# The volume per atom across crystals of space group Cm: finding a match to a target

Using PET-OMAD-S in UPET, we calculate the volume per atom of 12 crystals of space group Cm one at a time until one comes to 8.1 Å³, within 0.6 Å³. The candidates and their known mean atomic masses are as follows.

```
candidate      mean atomic mass (u)
SiGe6C5                          44
Ca2Si2As3Br3                     60
Sc4Zn4Cd2PdPt                    81
Ni8Si7Ge                         46
HfSiC2                           58
Si3Ge2Sn3C4                      53
GaIn3Te3Se                      109
Zn5CdTe2Se3S                     80
YScB4N6                          22
Ga4InBN6                         41
Mg4ZnHgSe2S4                     54
HfGeSn2N4                        68
```

Among crystals of space group Cm, a higher mean atomic mass has mostly gone together with a larger volume per atom in earlier results, and we use this to choose.

We start with SiGe6C5, whose volume per atom comes out as 13.4 Å³.

The value exceeds the target, so we turn to a crystal with a lower mean atomic mass. For YScB4N6, at 22 u, the result is 8.1 Å³.

That matches 8.1 Å³ within the tolerance, so this crystal is the one sought, found after two runs.